## The minimum direct gap across crystals of two elements and a match to the target

The question was which of these 14 crystals of two elements reaches a minimum direct gap of 2.07 eV, give or take 0.20 eV. I worked through them one by one with HSEsol in the unnamed code. Before these calculations I had relaxed the crystal structures with PBEsol. I already had the mean atomic mass for all of them:

| candidate | structure | mean atomic mass (u) |
|---|---|---|
| Si3N4 | P6_3/m | 20 |
| Cu2O | Pn-3m | 48 |
| ZnO | rock salt | 41 |
| Si3Ge | R3m | 39 |
| Sn3N4 | P6_3/m | 59 |
| TiO2 | I4_1/amd | 27 |
| TiO2 | rutile | 27 |
| Si4Ge | R-3m | 37 |
| In2O3 | Ia-3 | 56 |
| Ta2O5 | Pmm2 | 63 |
| CaF2 | P4/mmm | 26 |
| TiO2 | P3_221 | 27 |
| SiC | P6_3mc | 20 |
| CaF2 | Pnma | 26 |

The choice was guided by earlier results on crystals of two elements: those with a higher mean atomic mass mostly have a smaller minimum direct gap.

For TiO2 (P3_221), my first calculation, I got 5.13 eV. Too high. Next I took Cu2O, whose mean atomic mass is higher (48 u), and got 2.05 eV. So this is the crystal I was looking for, and I stopped after two runs.